### Finding the strain along [001] under uniaxial stress that gives LiF (rock salt) the wanted minimum direct gap

At what strain along [001] under uniaxial stress does LiF (rock salt) reach a minimum direct gap of 14.02 eV, within 0.01 eV? To find out, I run calculations with G0W0@LDA in ABINIT 10.8.3. Before these calculations, all structures were relaxed with PBEsol. Runs are possible only at the following settings: -0.8, 0, +0.8 and +1.6 %.

The first run, at 0 %, gives 14.08 eV. That is too high. With one run it is not yet clear which way to go, so a second run is made at +1.6 %. It gives 13.96 eV. The straight line through the two latest points crosses the target at roughly +0.80 %. At +0.8 %, the nearest setting, the value is 14.02 eV. That is close enough to the target of 14.02 eV, and the search stops after three runs.